# A screen of crystals of space group R32 that contain oxygen by band gap

In this part we want to find which of 10 crystals of space group R32 that contain oxygen has a band gap of 2.18 eV, within 0.09 eV. The band gap is calculated for one candidate at a time with WC in FLEUR. All crystal structures come from an earlier relaxation with PBE. For every candidate the mean atomic mass is already known, and we list it here.

| candidate | mean atomic mass (u) |
|---|---|
| YAlO3 | 32.8 |
| ZrCdO3 | 50.3 |
| LaYAl2O6 | 37.8 |
| AlInO3 | 38.0 |
| LaAl2BiO6 | 49.8 |
| LuAlO3 | 50.0 |
| AlGaO3 | 28.9 |
| LaLuAl2O6 | 46.4 |
| YInO3 | 50.3 |
| HfCdO3 | 67.8 |

Previous results for crystals of space group R32 that contain oxygen suggest that the mean atomic mass and the band gap tend to move in opposite directions: a higher mean atomic mass mostly means a smaller band gap. We let this guide our choice.

For LuAlO3, our first candidate, we get a band gap of 4.06 eV.

The result is too high. HfCdO3, with a mean atomic mass of 67.8 u, is a candidate with a higher mean atomic mass, and it gives 2.17 eV.

So this is the crystal we were looking for.